### Progress on adjusting pressure to bring the mean nearest-neighbour distance of Cs2BaZrS4 (P-3m1) to a target value

For Cs2BaZrS4 (P-3m1), the task is to tune the pressure until the mean nearest-neighbour distance is 3.0086 Å, within 0.0020 Å. Each setting is calculated with CHGNet 0.3.0 in the chgnet package. The calculations can be done at 0, 0.5, 1 and 2 GPa and at no other settings.

A first run at 2 GPa yields 2.9796 Å. Our current value was too low. Physics helps here: pressure usually brings the atoms closer together. That fixes the side of the next setting, 0.5 GPa, and the run there gave 3.0080 Å. This result is inside the tolerance, so the search is complete.